**Control of longitudinal speed of sound in Al3GaSb4 (P-43m) by share of Sb replaced by As**

We determine, with PBEsol calculations in VASP 6.6.1, the share of Sb replaced by As that brings the longitudinal speed of sound of Al3GaSb4 (P-43m) to 4.73 km/s within 0.05 km/s. Calculations are available only at 0, 25, 50, 75 and 100 %.

A first calculation at 100 % gives 5.53 km/s.

With the extreme setting already giving too high a value, only settings in one direction are left to test. Next is 50 %, with a result of 4.93 km/s.

From a linear estimate through the last two points, the target lies at about 33 %. The run at the nearest available setting, 25 %, gives 4.71 km/s.

This meets the target of 4.73 km/s within the tolerance, and no further runs are needed.